## Finding the strain along [11-20] under uniaxial stress for a target volume per atom in ZrNbCN (R3m)

The task is to find the strain along [11-20] under uniaxial stress that gives ZrNbCN (R3m) a volume per atom of 11.820 Å³. The result may differ from the target by 0.008 Å³. Each run uses PET-MAD-S 1.6 in UPET 0.3.1. Calculations are available only at 0, +1, +2 and +3 %.

A first calculation at +1 % yields 11.869 Å³.
The last value was too high. It is known that stretching a crystal usually gives it more volume. We therefore try 0 %. With this setting the result is 11.816 Å³.
That meets the target of 11.820 Å³. No further runs are needed.
Exactly 11.820 Å³ would lie at about +0.08 %. This follows from interpolating between the runs.